### Finding a crystal with a set maximum zone-centre phonon frequency without LO shift among crystals that contain germanium

Among 9 crystals that contain germanium, one with a maximum zone-centre phonon frequency without LO shift of 796 cm⁻¹ is sought. The tolerance is 20 cm⁻¹. Candidates are calculated one after another with PBEsol in the unnamed plane-wave code. The mean atomic mass is known for all candidates. The table lists it.

```json
[
  {"candidate": "CrCo2Ge", "structure": "Heusler", "mean atomic mass (u)": 60.62},
  {"candidate": "AlFe6Ge2", "structure": "P-62m", "mean atomic mass (u)": 56.37},
  {"candidate": "Ge3SnO8", "structure": "Pmmm", "mean atomic mass (u)": 38.72},
  {"candidate": "Ag2GeO3", "structure": "Pmmn", "mean atomic mass (u)": 56.06},
  {"candidate": "GeSO3", "structure": "P2_1/m", "mean atomic mass (u)": 30.54},
  {"candidate": "Ge7C", "structure": "Pmn2_1", "mean atomic mass (u)": 65.05},
  {"candidate": "Si14GeSn", "structure": "P-42m", "mean atomic mass (u)": 36.53},
  {"candidate": "Hf2GeO6", "structure": "P-3m1", "mean atomic mass (u)": 58.40},
  {"candidate": "ZrTiGe2O8", "structure": "Immm", "mean atomic mass (u)": 34.36}
]
```

The choice of candidates is guided by earlier results. For crystals that contain germanium, those with a higher mean atomic mass mostly have a lower maximum zone-centre phonon frequency without LO shift.

Hf2GeO6 is calculated first. It gives 591 cm⁻¹. The target is higher than this. A lower mean atomic mass is needed. Ge3SnO8, with 38.72 u, yields 836 cm⁻¹. The target is lower than this. A higher mean atomic mass is needed. Ag2GeO3, with 56.06 u, yields 796 cm⁻¹. The result matches the target of 796 cm⁻¹ within the tolerance. The search ends with this crystal.